**How the biaxial strain in the (0001) plane sets the mean nearest-neighbour distance of LiNbS3 (R3c)**

The task: find the biaxial strain in the (0001) plane at which LiNbS3 (R3c) has a mean nearest-neighbour distance of 2.3682 Å, give or take 0.0005 Å. Calculations with PBE, run in GPAW, will answer it. You cannot pick any value you like here. Runs are possible at 0, +0.5, +1 and +1.5 %, and at no other settings.

To begin, a run at 0 % yields 2.3622 Å.

So far the value is too low. Since stretching a crystal usually moves its atoms apart, the next setting should lie on the side this points to, so we try +1 %. It gives 2.3681 Å. This meets the target of 2.3682 Å: at +1 %, the result is 2.3681 Å, found after two runs in total.